Mean nearest-neighbour distance of crystals that contain cadmium: search for a target value

This section searches 10 crystals that contain cadmium for a mean nearest-neighbour distance of 2.41 Å, within 0.04 Å. Calculations are done individually with the unnamed code, using PBEsol.

The mean atomic mass of each candidate is already known and is listed below.

| candidate | structure | mean atomic mass (u) |
|---|---|---|
| CaCd2 | P6_3/mmc | 88.30 |
| BeCd2Se3 | P3m1 | 78.46 |
| Mg2Cd3Se5 | I-4m2 | 78.07 |
| LiCd | Fd-3m | 59.67 |
| ZnCdGe2O6 | R3 | 41.90 |
| HfCd3 | I4/mmm | 128.93 |
| TiCdCo6C2 | P4/mmm | 53.79 |
| ZnCd2Se3 | I2_12_12_1 | 87.85 |
| Cd4Se3S | Cm | 89.83 |
| Mg4Cd4TeSe3S4 | Imm2 | 64.98 |

Among crystals that contain cadmium, a higher mean atomic mass has mostly been found together with a larger mean nearest-neighbour distance in earlier results. This trend is used to select candidates.

For Cd4Se3S, the first candidate, the calculated mean nearest-neighbour distance is 2.58 Å.

Since the value is above the target, BeCd2Se3 is chosen next for its lower mean atomic mass of 78.46 u. It yields 2.43 Å.

This crystal is the one sought, and the search ends.